The question is which of 11 germanium-doped crystals has a substitution energy within 0.09 eV of 5.09 eV. Calculations with PBEsol in the unnamed plane-wave code are made for one candidate after another. The change in volume per atom of each candidate is known from earlier calculations. The following table lists these values.

| candidate | crystal structure | defect | change in volume (%) |
|---|---|---|---|
| MgO | rock salt | Ge-doped, cell of 54 atoms | 1.81 |
| Al2CuO4 | spinel | Ge-doped, cell of 28 atoms | 1.24 |
| Nb3Sb | Pm-3n | Ge-doped, cell of 32 atoms | -0.87 |
| GaAs | Pa-3 | Ge-doped, cell of 32 atoms | -0.27 |
| GaAgBrN | R3m | Ge-doped, cell of 28 atoms | 0.96 |
| TiNb2MoSi8 | C222 | Ge-doped, cell of 24 atoms | 0.70 |
| GaAlP2 | R3m | Ge-doped, cell of 28 atoms | -0.58 |
| TiTaSi4 | Amm2 | Ge-doped, cell of 30 atoms | 0.63 |
| Ta2NbAl12W | Pmmm | Ge-doped, cell of 32 atoms | 0.21 |
| Fe2Si | I4/mmm | Ge-doped, cell of 27 atoms | 0.96 |
| ZnIn2SnAs4 | I-42m | Ge-doped, cell of 32 atoms | 0.00 |

For germanium-doped crystals, earlier results link change in volume per atom and substitution energy. Those with a larger change in volume per atom mostly have a higher substitution energy. This relation guides the choice.

The search starts with Ge-doped Nb3Sb, which gives 0.08 eV. Being below the target, this calls for a candidate with a larger change in volume per atom. Ge-doped Al2CuO4, at 1.24 %, gives 2.65 eV. Since the result is too low, Ge-doped MgO is chosen next for its larger change in volume per atom of 1.81 %. It yields 5.04 eV. The target was 5.09 eV, and this result lies within the tolerance. This crystal is therefore the one that was sought.